The target is a band gap of 1.15 eV, within 0.20 eV. There are 13 crystals that contain sodium to choose from. Candidates are calculated one by one, using PBE in FLEUR MaX-R8.1. The geometries were not relaxed in this step. They had been relaxed with r2SCAN before. Each candidate comes with a known mean atomic mass. The values are listed here.

| candidate | structure | mean atomic mass (u) |
|---|---|---|
| NaS | P6_3/mmc | 27.52 |
| NaBiS2 | I4_1/amd | 74.02 |
| NaBiO2 | I4_1/amd | 65.99 |
| NaSrIn2 | Heusler | 85.06 |
| NaCl | rock salt | 29.22 |
| RbNaSe | half-Heusler | 62.48 |
| Na3Sb | Fm-3m | 47.68 |
| NaAuTe4 | P2/c | 121.73 |
| NaBe2Ge2 | P4/nmm | 37.25 |
| NaNbO3 | R3m | 32.78 |
| NaLaO2 | R-3m | 48.47 |
| Na2Te | antifluorite | 57.86 |
| NaSrInHg | P4/nmm | 106.50 |

For crystals that contain sodium, earlier results link two properties. When the mean atomic mass is higher, the band gap is mostly smaller. The search follows this trend.

NaNbO3 is calculated first. The result is 2.45 eV. This lies above the target. A higher mean atomic mass should help. Na2Te is taken next, with a mean atomic mass of 57.86 u. The result is 2.09 eV. That is too high. So the next crystal should have a higher mean atomic mass. The choice is NaBiS2, with a mean atomic mass of 74.02 u. It gives 0.87 eV. The last two results define a straight line. That line meets the target at a mean atomic mass near 70.31 u. So NaBiO2 is next, at 65.99 u. It yields 0.96 eV. This is the crystal we were looking for.